Which of the 9 crystals with the Heusler structure reaches a Fermi velocity of 3.593 ×10⁵ m/s, within 0.200 ×10⁵ m/s? To answer this, PBE calculations in GPAW are run for one candidate at a time.

Each candidate's mean nearest-neighbour distance, known from earlier calculations, appears in the following table.

```
candidate  mean nearest-neighbour distance (Å)
TaAgIr2                                 2.7476
Li2MgHg                                 2.8687
TaNbMo2                                 2.7957
Mn2AlW                                  2.5556
AlFe2Mo                                 2.5349
TiTaRe2                                 2.7393
LiMg2Pd                                 2.8101
AlCu2Ru                                 2.5716
MnNi2Sn                                 2.6199
```

For crystals with the Heusler structure, earlier results point to a link: a larger mean nearest-neighbour distance usually comes with a higher Fermi velocity. The search uses this as a guide.

The search opens with AlFe2Mo, which gives 1.793 ×10⁵ m/s. Too low. Next comes MnNi2Sn, whose mean nearest-neighbour distance is larger, at 2.6199 Å, and its result is 4.534 ×10⁵ m/s. Linear estimation from the last two results suggests a mean nearest-neighbour distance of about 2.5907 Å. With 2.5716 Å, AlCu2Ru is the nearest candidate left. It yields 3.668 ×10⁵ m/s. Here the search stops, since this crystal meets the target within the tolerance.